The goal is to find, among 8 point defects in crystals that contain palladium, one with a substitution energy of 0.9 eV to within 0.1 eV. We compute the substitution energy candidate by candidate, using PBE in VASP 6.6.1.

Earlier calculations have the change in volume per atom for all the candidates, listed below.

```
candidate   crystal structure                      defect  change in volume (%)
PdPt3Si4                   Pm  Ag-doped, cell of 32 atoms                 0.851
PdBi                NiAs type  Cd-doped, cell of 32 atoms                -0.768
Li4In2CdPd                R3m  Zn-doped, cell of 32 atoms                -1.566
PdSbTe                  P2_13  Pt-doped, cell of 24 atoms                -0.011
BaNaPdH3             P6_3/mmc  Ca-doped, cell of 36 atoms                 0.712
Co2PdPtSi2              P-4m2  In-doped, cell of 24 atoms                 1.942
PdSi                    P2_13  As-doped, cell of 32 atoms                 1.100
Pd2Si                   P-62m  Ge-doped, cell of 27 atoms                 0.899
```

Going by earlier results for point defects in crystals that contain palladium, those whose change in volume per atom is larger mostly have a substitution energy that is higher. That steers the next pick.

Starting with Pt-doped PdSbTe, we get a substitution energy of -0.2 eV. This undershoots. The search turns to In-doped Co2PdPtSi2, whose change in volume per atom is larger at 1.942 %. The result is 1.5 eV. Taking a straight line through the last two results, the target lands at a change in volume per atom near 1.253 %, so we try As-doped PdSi, at 1.100 %, and get 0.4 eV. Between 1.100 % and 1.942 %: that's the change in volume per atom the wanted crystal should have, judging by the results and the rule we followed. Unfortunately, none of the untried candidates has a change in volume per atom in that interval, so there's nothing left to pick. Of the three runs we made, the one that got nearest was for As-doped PdSi, at 0.4 eV.